Search over pressure for K4ZnAs2 (R-3m). Target band gap: 1.22 eV within 0.01 eV. Each run is an r2SCAN calculation in GPAW. Calculations can be done for 0, 0.5, 1 and 1.5 GPa and for no other settings.

First setting 1 GPa. The value comes out as 1.27 eV. The value lies above the target. A second run at 1.5 GPa should show the direction. It gives 1.33 eV. The last two points on a straight line give about 0.58 GPa for the target. The run goes to 0.5 GPa, the nearest option, and gives 1.22 eV. This is close enough. The search is complete after three runs.